To identify which of 13 crystals that contain silicon reaches a Young's modulus of 53 GPa within 7 GPa, the Young's modulus is calculated candidate by candidate with PET-OMAD-S as implemented in UPET.

The following table lists the candidates together with their volume per atom, taken from earlier calculations.

```
candidate,structure,volume per atom (Å³)
SiGe4Sn,I-4m2,24.0
Mg2ZnSi3N6,P31m,10.7
SiGe2Pb,R3m,26.1
MoSiC2,Ima2,11.5
Cu2SiO3,Cmc2_1,11.8
Si4GeSn3,P-43m,25.4
CaSi2,CdI2 type,20.7
TiTaSiGe,Pmm2,15.6
Si2GeC,P-4m2,15.0
HfNb3Si4,Pmmm,15.9
Si7Ge,P-4m2,20.3
Si10SnC,C222,18.8
Si7SnC8,F-43m,11.0
```

Earlier results indicate that, within crystals that contain silicon, the Young's modulus mostly falls as the volume per atom rises: those with a larger volume per atom have a lower Young's modulus. The search was directed on this basis. The first candidate is MoSiC2, for which a Young's modulus of 203 GPa is obtained. To lower the result, a crystal with a larger volume per atom is selected: CaSi2 (20.7 Å³). Its calculation yields 69 GPa. This result is too high, so a crystal with a larger volume per atom is taken next: SiGe4Sn, with a volume per atom of 24.0 Å³. It gives 82 GPa. For SiGe4Sn, the result departs from the target rather than approaching it, which shows that the volume per atom does not fully determine the outcome. The search proceeds. To lower the result, a crystal with a larger volume per atom is selected: SiGe2Pb (26.1 Å³). Its calculation yields 52 GPa. The search ends with SiGe2Pb, whose value of 52 GPa satisfies the target, after four runs.